# Finding a crystal with a set formation energy among crystals that contain scandium

Using PBE in VASP, I calculate the formation energy of one candidate at a time, looking among 11 crystals that contain scandium for a value of −0.7669 eV/atom within 0.1000 eV/atom.

Earlier calculations supply the following mean nearest-neighbour distances for the candidates.

```
candidate,mean nearest-neighbour distance (Å)
Sc2GaN3 (I4/mmm),2.175
YScN2 (P-1),2.307
NaScHf2O6 (Amm2),2.045
ScBiO3 (Cm),2.116
ScAlMgO4 (R3m),1.945
ScNbTe3 (R-3),2.860
ScGaInN3 (Imm2),2.185
Sc2TaBiN4 (P-6m2),2.262
LaScO3 (Pnma),2.171
YScPdO4 (I4mm),2.094
Lu2Sc2AsP3 (I4/mmm),2.722
```

Within crystals that contain scandium, earlier results link a larger mean nearest-neighbour distance to a higher formation energy in most cases. I let this steer the search.

The search begins with NaScHf2O6, with a formation energy of −3.1080 eV/atom.

Too low. I pick Lu2Sc2AsP3, with a larger mean nearest-neighbour distance of 2.722 Å, and get −1.5003 eV/atom.

The result is below the target. Next is ScNbTe3, whose mean nearest-neighbour distance is larger at 2.860 Å. It gives −0.7352 eV/atom.

It matches the target of −0.7669 eV/atom, and I stop after three runs.